A value of the strain along [11-20] under uniaxial stress is looked for at which the transverse strain of ZnTe (wurtzite) lies within 0.05 % of 0.43 %. The calculations are done in GPAW with PBEsol. Runs are restricted to a fixed set of settings, namely -2, -1, +1 and +2 %.

The first run is made at -2 %, and a value of 0.55 % is obtained. The result obtained so far is too high. This can be corrected by using the fact that a crystal that is stretched in one direction usually shrinks across it. On that basis -1 % is chosen, giving 0.28 %. No available setting gives a result within the tolerance. The target, 0.43 %, falls between the results of -2 % and -1 %, which are adjacent settings. Of these, -2 % comes closest, with 0.55 %. If a straight line is drawn between the two results, it meets the target at roughly -1.6 %.